### Target band gap in crystals that contain nitrogen

Using RPBE in SIESTA, the band gap is calculated for candidates from 13 crystals that contain nitrogen in turn until one lies within 0.100 eV of 4.696 eV. Before the present calculations, each structure was relaxed with PBEsol.

The following table gives the known mean atomic mass of each candidate.

```
candidate,mean atomic mass (u)
CrMo3N4 (P-3m1),49
Hf2V3N5 (R-3m),58
Sc3AlN4 (P2/c),27
TiNb3N4 (Pm-3m),48
ZrMoN2 (P-6m2),54
YSc2InN4 (I4/mmm),44
ScGa2In3N6 (Cm),51
BN (zinc blende),12
Sc2InBN4 (Cm),34
Sc5In2N7 (I4/mmm),39
YSc2InN4 (I-4m2),44
HfSi4GeN8 (Pm),34
Ta3CN2 (Amm2),97
```

The candidates are crystals that contain nitrogen. For such crystals that contain nitrogen, earlier results link a higher mean atomic mass with a smaller band gap in most cases. The choice relies on this link.

1. Sc5In2N7 is calculated first and gives 0.261 eV.
2. The value falls short of the target, so the search moves to a lower mean atomic mass. BN, at 12 u, gives 4.690 eV.

With this result the target of 4.696 eV is met, and the search stops after two runs.